Sommerfeld coefficient of crystals that contain titanium: search for a target value

Among 11 crystals that contain titanium, one with a Sommerfeld coefficient of 1.407 mJ/(K²·mol of atoms), within 0.080 mJ/(K²·mol of atoms), was sought. Each candidate was calculated in turn with PBEsol+DMFT in w2dynamics. These calculations used structures relaxed previously with r2SCAN. DMFT describes the paramagnet at 600 K. Values of the maximum instantaneous d-shell moment from earlier calculations are given below for all candidates.

```
candidate	max. instantaneous moment of a d shell (μB)
Ti5Se2S2 (C2/m)	1.641
TiAl4Cu (I4/mmm)	1.701
TiNbAl6 (P4/mmm)	1.721
TiSi (Pnma)	1.638
TiTaCu (P4/nmm)	1.641
TiAl2Ni (P4/mmm)	1.656
TiN (rock salt)	1.426
TiTaSi (P4/nmm)	1.627
HfTiS2 (Imm2)	1.576
TiV3Cr8 (P-4m2)	1.956
TiNbC2 (R-3m)	1.646
```

Earlier results for crystals that contain titanium showed that those with a larger maximum instantaneous d-shell moment mostly had a larger Sommerfeld coefficient. This guided the choice of candidates.

1. The calculation for TiNbC2, taken first, gave 0.804 mJ/(K²·mol of atoms).
2. The result was too low. Next came TiNbAl6, with a larger maximum instantaneous d-shell moment of 1.721 μB, which gave 1.605 mJ/(K²·mol of atoms).
3. Drawing a straight line through the last two results gave a maximum instantaneous d-shell moment of about 1.702 μB. TiAl4Cu, at 1.701 μB, was closest among those left and gave 3.014 mJ/(K²·mol of atoms).
4. With TiAl4Cu, the result moved away from the target despite its maximum instantaneous d-shell moment. The rule of thumb did not hold here, and the search went on. Being too high, the result pointed to a smaller maximum instantaneous d-shell moment. TiAl2Ni (1.656 μB) was calculated next and gave 1.445 mJ/(K²·mol of atoms).

That result was within the tolerance, and the search among the crystals ended with this one.